Screening films that contain nitrogen for a target ionisation energy

Using r2SCAN in VASP, candidates from 10 films that contain nitrogen are calculated one after another to find an ionisation energy of 6.619 eV, within 0.100 eV. All calculations start from structures previously relaxed with PBEsol.

Listed below is the band gap of every candidate, as obtained in earlier calculations.

| candidate | crystal structure | film | band gap (eV) |
|---|---|---|---|
| BaCSNCl(010) | P2_1/m | 4.6 Å | 4.61 |
| Ge3N4(0001) | P6_3/m | 4.6 Å | 0.64 |
| In2AsN(11-20) | R3m | 3.9 Å | 1.62 |
| GaN(10-10) | wurtzite | 5.5 Å | 2.29 |
| In3SbPN(11-20) | P3m1 | 8.1 Å | 0.26 |
| AlGaPN(11-20) | P3m1 | 8.7 Å | 1.14 |
| Ca2N(11-20) | R-3m | 7.1 Å | 0.15 |
| Sc5AlN6(10-10) | P31m | 5.4 Å | 1.24 |
| InBSbN(11-20) | P3m1 | 7.2 Å | 0.23 |
| BN(10-10) | wurtzite | 11.0 Å | 4.37 |

Earlier results for films that contain nitrogen show that those with a larger band gap mostly have a higher ionisation energy, and this guides the choice.

The search opens with GaN(10-10), which gives 5.952 eV.

This is too low, so a crystal with a larger band gap is next: BN(10-10), with 4.37 eV. It gives 6.648 eV.

This crystal is the one the search was looking for, found after two runs.